### A screen of crystals that contain gallium for a given band gap

The task is to find a crystal with a band gap of 1.43 eV, within 0.10 eV. There are 12 crystals that contain gallium to choose from. We calculate them one by one with PW91 in GPAW. The atomic positions and cells had been relaxed with PBE before these runs.

We start from the mean atomic mass, which is known for all candidates:

```
candidate	structure	mean atomic mass (u)
GaAuO2	P6_3/mmc	75
GaInN2	P4/mmm	53
AlGa2InSb4	Cm	96
GaBO3	R-3c	26
AgGaS2	I-42d	60
Al3GaO6	R3	25
ScGaO3	C2/m	33
YAlGaN3	P2_1	38
Ga2SbP	R3m	73
Ga2InP3	P3m1	58
Ga5AsP4	Imm2	55
GaInO3	R3c	47
```

Earlier results hold a useful hint for crystals that contain gallium. Those with a higher mean atomic mass tend to have a smaller band gap. So the mean atomic mass guides the search.

1. Our first choice is Ga2InP3. The calculated band gap is 0.77 eV.
2. This is too low. So we pick a crystal with a lower mean atomic mass: GaInN2, with 53 u. It gives 0.00 eV.
3. The rule of thumb did not work for GaInN2. Its result lies further from the target. The mean atomic mass is only part of the story. We go on. Since the value is below the target, we try ScGaO3, with a lower mean atomic mass of 33 u. This gives 3.36 eV.
4. Linear estimate puts the mean atomic mass at about 44 u, so GaInO3 (47 u) is next. It gives 1.45 eV.

So this is the crystal we were looking for.